Finding the right maximum zone-centre phonon frequency without LO shift among crystals of space group I-42m

This section looks for a crystal among 12 crystals of space group I-42m whose maximum zone-centre phonon frequency without LO shift is 796.9 cm⁻¹, give or take 20.0 cm⁻¹. Candidates are calculated one by one with PBEsol in VASP.

The volume per atom of every candidate is already known from earlier calculations. The table below collects these values.

```
candidate   volume per atom (Å³)
AlCd2AuSe4                25.990
NaLaHf2O6                 13.066
CaZn3O4                   12.961
Li3PO4                     9.625
RbAg2PS4                  22.410
Tl2CdGeTe4                30.258
ZnGa2S4                   20.207
Mg2AlAuTe4                31.337
LiInCd2Se4                27.062
NaAg2PS4                  21.652
KAg2PS4                   21.885
Au2HgSiTe4                30.254
```

Earlier results for crystals of space group I-42m show that those with a larger volume per atom mostly have a lower maximum zone-centre phonon frequency without LO shift, which helps guide the choice here.

We begin with NaAg2PS4, whose maximum zone-centre phonon frequency without LO shift comes out as 509.2 cm⁻¹. With the result below the target, we try CaZn3O4, whose volume per atom of 12.961 Å³ is smaller. Its result is 525.7 cm⁻¹. The last result is too low, which points to a crystal with a smaller volume per atom. For Li3PO4, with 9.625 Å³, we get 983.3 cm⁻¹. Where does this leave the search? Judging by the results and the rule used to choose candidates, the wanted volume per atom lies between 9.625 Å³ and 12.961 Å³. None of the remaining candidates sits in that window, so the search ends after three runs. The best we found was 983.3 cm⁻¹ for Li3PO4.